# Debye temperature across crystals of three elements: search for a target value

Which of 12 crystals of three elements has a Debye temperature of 882 K, within 10 K? The Debye temperature is calculated with PET-OMat-S in UPET, one candidate at a time. For guidance, the known mean atomic mass of each candidate appears in the following table.

\begin{tabular}{lr}
\hline
candidate & mean atomic mass (u) \\
\hline
MgMn3Te4 (P-43m) & 87 \\
TiV3Cr8 (P-4m2) & 51 \\
TaSbO5 (Pm) & 55 \\
CoPdSi (half-Heusler) & 64 \\
TaVGe2 (R-3m) & 94 \\
PbSnS2 (P4/mmm) & 98 \\
Si2GeSn (P-4m2) & 62 \\
In6Sb5P (P-4m2) & 111 \\
CoCuPt (P3m1) & 106 \\
CsSnBr3 (cubic perovskite) & 98 \\
ScTiN2 (P-3m1) & 30 \\
NbAl2Co (P4/mmm) & 51 \\
\hline
\end{tabular}

The choice is guided by earlier results for crystals of three elements: where the mean atomic mass is higher, the Debye temperature is mostly lower.

With TiV3Cr8 as the starting point, the result is 453 K. Below target, so the search moves to a lower mean atomic mass: ScTiN2 at 30 u gives 879 K. This crystal is the one sought, matching 882 K. The search ends after two runs.